At which biaxial strain in the (0001) plane does the density of AlBiO3 (R3c) come to 8.722 g/cm³, within 0.020 g/cm³? We determine this with CHGNet 0.3.0+D3(BJ) in the chgnet package. Calculations are possible at -3, -2, -1 and 0 % and at no intermediate or further settings.

We start at -1 % and obtain 8.666 g/cm³. The current result is too low. It is known that stretching a crystal usually lowers its density. The search accordingly steps to -2 %, where the value becomes 8.759 g/cm³. The target of 8.722 g/cm³ lies between the results for -2 % and -1 %, two neighbouring settings, but neither result falls within the tolerance. The closer of the two is -2 %, with 8.759 g/cm³. A straight line between both results reaches the target at about -1.6 %.